Which of 8 crystals of three elements has a minimum direct gap of 1.1 eV within 0.1 eV? Minimum direct gap is calculated one candidate at a time with G0W0@PBE in VASP. The structures used had been relaxed with PBE+D3(BJ).

The candidates with their known mean atomic mass:

```
candidate	structure	mean atomic mass (u)
Sn3Se4S2	C2/m	81.79
As2Te2S	R3m	87.42
SnNCl	P3m1	56.06
Pt2SnS6	P-31m	77.91
LiBiO2	P4mm	61.98
WTeSe	P6_3mc	130.14
ScInO3	P3m1	41.55
AlGaO3	R3m	28.94
```

Among crystals of three elements, those with a higher mean atomic mass have mostly had a smaller minimum direct gap in earlier results, which guides the search.

First candidate: SnNCl, 1.8 eV. Above the target, so a higher mean atomic mass is tried next. Pt2SnS6, at 77.91 u, gives 1.7 eV. The value is above the target, so the next candidate has a higher mean atomic mass. This is As2Te2S (87.42 u), which gives 0.4 eV. A straight line through the last two results puts the target at a mean atomic mass of about 82.30 u. Nearest among those left is Sn3Se4S2 (81.79 u), giving 1.4 eV. After four runs, the search stops without a result. Its rule and the values found so far call for a mean atomic mass between 81.79 u and 87.42 u, and no candidate left to try lies in that range. The closest value, 1.4 eV, belongs to Sn3Se4S2.